### Tuning the volume per atom of GaIn4CuS8 (F-43m) by biaxial strain in the (111) plane

To pin down the biaxial strain in the (111) plane at which GaIn4CuS8 (F-43m) had a volume per atom of 22.127 Å³, within 0.060 Å³, a series of PBE runs was made in VASP. Only a fixed set of settings was available for the simulations: -2, -1, 0, +1 and +2 %.

The search began at 0 %, which gave 21.875 Å³. With the current value too low, the search drew on a basic fact: stretching a crystal usually gives it more volume. Following it, the next run was made at +2 % and gave 22.445 Å³. Fitting a straight line to the last two runs gave an estimate of about +0.9 %. The closest available setting was +1 %, and it yielded 22.158 Å³. With that, the target of 22.127 Å³ was met, and the search stopped.